The study seeks the biaxial strain in the (001) plane at which BeO (P4_2/mnm) has a volume per atom of 7.06 Å³, within 0.02 Å³. We run PBEsol in VASP to find it. Runs are available at -2, -1, 0, +1 and +2 % and at no other setting.

At 0 %, the first calculation yields 7.16 Å³. The value so far is too high. Since stretching a crystal usually gives it more volume, the search moves to -2 %, which gives 6.95 Å³.

Drawing a straight line through the last two results places the target near -1.0 %. We take -1 %, the nearest setting we can use, and obtain 7.05 Å³. The value is close enough to the target, so the search concludes after three runs.